### The biaxial strain in the (0001) plane at which Ga4SeS3 (P3m1) reaches a set volume per atom

The target is a volume per atom of 21.353 Å³ for Ga4SeS3 (P3m1), with a tolerance of 0.050 Å³. The setting varied is the biaxial strain in the (0001) plane. Each run uses LDA in GPAW 26.7.0. Calculations are available only at -2.4, -1.6, -0.8 and 0 %.

Run 1 is at -0.8 % and gives 21.256 Å³.

A result that is too low calls for a change of setting. The change is chosen because stretching a crystal usually gives it more volume. 0 % is taken next. It yields 21.493 Å³. -0.8 % and 0 % are neighbouring settings. The target of 21.353 Å³ lies between their results. Neither result is within the tolerance. The closer one is -0.8 %, with 21.256 Å³. A straight line between the two results reaches the target at about -0.47 %.